This search determined the pressure at which the mean nearest-neighbour distance of Mg2TiO4 (spinel) equalled 1.883 Å within 0.001 Å, using PET-OMAD-S in UPET 0.3.1. Calculations could be carried out only at 0, 2.5, 5, 7.5 and 10 GPa.

The search began at 0 GPa, where the calculation gave 1.906 Å. The value so far was too high. Since pressure usually brings the atoms closer together, the next run used 2.5 GPa, which gave 1.898 Å. The straight line through the two most recent results crossed the target near 7.2 GPa. At 7.5 GPa, the nearest available setting, the result was 1.884 Å. This met the tolerance, and the search stopped after three runs.